# Control of the volume per atom of Ca4LiGaAs4 (Cm) through the strain along [001] under uniaxial stress

To find the strain along [001] under uniaxial stress that gives Ca4LiGaAs4 (Cm) a volume per atom of 24.600 Å³ within 0.020 Å³, I ran a series of PBE calculations with the unnamed code. Only a fixed set of settings could be run, namely 0, +0.8, +1.6 and +2.4 %.

The starting point was 0 %, where the value came out as 24.545 Å³. The last result was too low, and because stretching a crystal usually gives it more volume, the following run used +1.6 %. It returned 24.746 Å³.

The last two runs, joined by a straight line, point to about +0.44 %. I therefore calculated at +0.8 % and obtained 24.645 Å³. The search ended without a match. The target of 24.600 Å³ falls between the results for the neighbouring settings 0 % and +0.8 %, but both lie outside the tolerance. I report +0.8 % as the closest, at 24.645 Å³, and linear interpolation places the target near +0.44 %.